Target: a bulk modulus of 284.8 GPa, give or take 10.0 GPa. Candidates: 9 crystals of space group Pm-3m. Method: PBEsol in SIESTA, one crystal per run.

Earlier calculations give the mean nearest-neighbour distance for each candidate, as follows.

```
candidate  mean nearest-neighbour distance (Å)
Ca3AuN                                   2.581
Zr3WN4                                   2.248
Pb4TeS3                                  3.048
Na3IO                                    2.535
ScAg3C                                   2.331
NbO                                      2.097
K3IO                                     2.851
TaMo3C4                                  2.184
K3NaH4                                   2.726
```

For crystals of space group Pm-3m, earlier results point one way: a larger mean nearest-neighbour distance mostly comes with a lower bulk modulus. The choice of candidate follows this.

1. We start with TaMo3C4, which gives 354.4 GPa.
2. Too high. So next a crystal with a larger mean nearest-neighbour distance: ScAg3C, whose mean nearest-neighbour distance is 2.331 Å. It gives 132.6 GPa.
3. A linear estimate puts the required mean nearest-neighbour distance at about 2.230 Å. Among the remaining crystals Zr3WN4, at 2.248 Å, is nearest. Its result is 284.4 GPa.

That settles it. This crystal is the one looked for.